Goal: find the biaxial strain in the (010) plane at which the minimum direct gap of AlGaInN3 (Cm) is 0.909 eV, give or take 0.040 eV. The calculations are done with PBE in VASP 6.6.1. Only a fixed set of settings is available for runs, namely -2.4, -1.2, 0, +1.2 and +2.4 %.

Our first run is at 0 %, with a result of 1.163 eV. The value is too high, but one run does not show the direction. We try −1.2 % next and get 1.327 eV. Drawing a straight line through the last two results puts the target near +1.9 %. We run the closest setting, +2.4 %, and get 0.812 eV. The last two runs, joined by a straight line, point to about +1.7 %. So we take +1.2 %, the closest available setting, which gives 0.992 eV. This search finishes without a setting inside the tolerance. The closest result is 0.992 eV, from +1.2 %. The target of 0.909 eV falls between the results of the neighbouring settings +1.2 % and +2.4 %, and a straight-line estimate places it near +1.8 %.

The table below collects every run from this page, in the order they were made.

```
strain (%)  minimum direct gap (eV)
0                             1.163
−1.2                          1.327
2.4                           0.812
1.2                           0.992
```